Which of 9 crystals of the ReO3 type has a shear modulus of 119.63 GPa, within 4.00 GPa? The shear modulus is calculated for one candidate at a time. The calculations use PET-OMat-S in UPET. The table below shows the volume per atom for each candidate. These values come from earlier calculations.

```
candidate	volume per atom (Å³)
YCl3	36.8
ReO3	13.6
Cu3N	13.8
MoO3	13.9
YBr3	43.5
YH3	19.3
YF3	20.9
WO3	14.3
OsO3	13.4
```

Among crystals of the ReO3 type, a larger volume per atom mostly goes with a lower shear modulus. Earlier results show this. We use it to pick the next candidate.

Start with YBr3. The calculation gives 13.92 GPa. The result is below the target. A crystal with a smaller volume per atom is needed. YF3 has a volume per atom of 20.9 Å³, and it gives 28.18 GPa. Too low. The next candidate needs a smaller volume per atom. That is OsO3, at 13.4 Å³. Its result is 120.17 GPa. This is the crystal we were looking for.